Locating the biaxial strain in the (100) plane at which PtIrW2 (Pmm2) attains a target mean nearest-neighbour distance

Objective: the biaxial strain in the (100) plane at which PtIrW2 (Pmm2) has a mean nearest-neighbour distance of 2.704 Å, to within 0.002 Å. Method: PBEsol as implemented in VASP. Calculations are available only at the following settings: -2.25, -1.5, -0.75 and 0 %.

The first run, at −0.75 %, gives 2.717 Å. The current value is too high. Since stretching a crystal usually moves its atoms apart, the next run uses −2.25 % and gives 2.693 Å. Taking the last two results as linear gives about −1.56 % for the target. The nearest available setting is −1.5 %, with 2.705 Å. Result: −1.5 %, giving 2.705 Å (target 2.704 Å). Total: three runs.